Biaxial strain in the (10-10) plane needed for CsAu3O2 (P-3m1) to reach a target band gap

Calculations with HSE06@PBE in GPAW 26.7.0 were run to find the biaxial strain in the (10-10) plane that brought the band gap of CsAu3O2 (P-3m1) to 2.88 eV within 0.01 eV. Structural relaxation had been done separately, with PBE. The calculations could be set up at -2.25, -1.5, -0.75 and 0 % and at no other settings.

The first run, at -1.5 %, gave 2.79 eV. The result fell short of the target, and a single run did not show which way to go. A second run at -2.25 % gave 2.74 eV. The last two runs, joined by a straight line, indicated about -0.15 %. At 0 %, the closest available, the result was 2.88 eV. That value lay within the tolerance, and the search was closed.